We search for the biaxial strain in the (0001) plane that brings the density of B2PN (R3m) to 3.34 g/cm³ within 0.01 g/cm³, using LDA in VASP 6.6.1. We can run calculations only at -2.4, -1.6, -0.8 and 0 %.

At 0 %, the first run yields 3.23 g/cm³.

The current result is too low, and stretching a crystal usually lowers its density. The search therefore tries -1.6 % next and obtains 3.32 g/cm³.

The last step goes the right way but not far enough, so the next run moves on to -2.4 %. It gives 3.37 g/cm³.

No setting meets the tolerance. The target of 3.34 g/cm³ lies between the results for the neighbouring settings -2.4 % and -1.6 %, but neither result comes close enough. The nearer one is -1.6 %, with 3.32 g/cm³, and a straight line between the two results reaches the target at about -1.92 %.